## Finding the strain along [010] under uniaxial stress that gives Al7GaP8 (Pm) a desired maximum zone-centre phonon frequency without LO shift

Suppose we need the maximum zone-centre phonon frequency without LO shift of Al7GaP8 (Pm) to be 428.4 cm⁻¹, within 0.6 cm⁻¹. Calculations with PBEsol in the unnamed code tell us which strain along [010] under uniaxial stress achieves this. Calculations are available only at the following settings: -2, -1, 0, +1 and +2 %.

A first calculation at -1 % yields 436.8 cm⁻¹. This is too high, and from one run alone we cannot tell which way to go. A second run at +1 % gives 431.0 cm⁻¹. From a linear estimate based on the last two runs, the target should be reached near +1.9 %. The closest setting we can use is +2 %, and it yields 428.6 cm⁻¹. This is close enough to 428.4 cm⁻¹ to end the search, which took three runs in total.